The aim here is to find at which thickness of a film with (11-20) faces the electron affinity of MgZn2CdS4 (P3m1) comes to 3.59 eV, within 0.01 eV. I answer this with PBEsol calculations in GPAW 26.7.0. Calculations can be carried out only at the following settings: 3.9, 5.9, 7.8 and 9.8 Å.

The initial calculation at 7.8 Å resulted in 3.72 eV. With the result above the target and no direction yet known, I tried 3.9 Å next, which gave 3.43 eV. Because the target lies between what I obtained at 3.9 Å and at 7.8 Å, the intermediate setting 5.9 Å came next, giving 3.59 eV. This is close enough to 3.59 eV to fall within the tolerance, so no further runs were needed.